The question is which pressure brings the static permittivity of GaN (wurtzite) to 10.36, within 0.04. Calculations with PBEsol in Quantum ESPRESSO 7.5 answer it. Runs are possible only at 0, 4, 8 and 12 GPa.

At 4 GPa, the first result is 10.06. The value is too low, and one run gives no direction. So the next run is at 12 GPa. It gives 9.55.

A straight line through the last two results points to roughly −0.7 GPa. The next run uses 0 GPa, the nearest setting. It yields 10.38. This meets the target of 10.36 within the tolerance. The search stops after three runs.